Tuning the volume per atom of ScGaO3 (R3c) through the biaxial strain in the (0001) plane

To find the biaxial strain in the (0001) plane at which ScGaO3 (R3c) attains a volume per atom of 10.430 Å³, within 0.020 Å³, we performed a series of PET-MAD-S 1.6+D3(BJ) calculations with UPET. Since runs are possible only at -2, -1, 0, +1 and +2 %, the answer is restricted to these values.

The search started from +2 %, which gives a value of 10.792 Å³. It is known that stretching a crystal usually gives it more volume. As the current result was too high, this pointed to 0 % as the next setting, and the run there gave 10.552 Å³. Drawing a straight line through the last two points suggests that the target is reached at roughly -1.0 %. At the nearest available setting, -1 %, the calculation yields 10.433 Å³. This value lies within the tolerance, so the search was complete after three runs.